Share of Se replaced by As as a handle on the lattice parameter a of Cu2Se (Cmcm)

The goal is a lattice parameter a of 4.04 Å, within 0.01 Å, for Cu2Se (Cmcm). The setting to adjust is the share of Se replaced by As, and each run uses PET-OMat-S in UPET. Runs can only be set up at the following settings: 0, 6.25, 12.5 and 25 %.

Starting at 12.5 %, the result is 4.01 Å.

The value is too low. One run alone does not tell the direction, so we try 6.25 % next and get 4.04 Å.

With 4.04 Å at 6.25 %, the search is finished after two runs.